To find a crystal with a density of 9.2 g/cm³, within 0.1 g/cm³, among 14 crystals that contain selenium, we calculate the density of the candidates one by one, with LDA in GPAW. The mean atomic mass is already known for each candidate, as listed below.

```
candidate          mean atomic mass (u)
CuBSe2 (I-42d)                     58.1
MgPbSe2 (P3m1)                     97.4
Ga2In2Se3S (P3m1)                  79.8
BaCuSeF (P4/nmm)                   74.7
BiSe3 (P4/mmm)                    111.5
GaSe (C2/m)                        74.3
SiSe2 (P2_1/c)                     62.0
SrMgSe2 (P4/mmm)                   67.5
Zn2SeS (Pmc2_1)                    60.4
Al2SeS (R3m)                       41.2
LiAsSe2 (R3m)                      60.0
MgPbSe2 (P4/mmm)                   97.4
InAuSe2 (I4/mcm)                  117.4
MgPbTeSe (P3m1)                   109.5
```

For crystals that contain selenium, earlier results suggest that where the mean atomic mass is higher, the density is mostly higher as well. That points us toward the next candidate.

The first candidate is GaSe, and its density comes out as 5.3 g/cm³. That is too low, so we turn to a crystal with a higher mean atomic mass: InAuSe2, whose mean atomic mass is 117.4 u. It gives 9.2 g/cm³. So this is the crystal in question, and no further candidates need to be checked.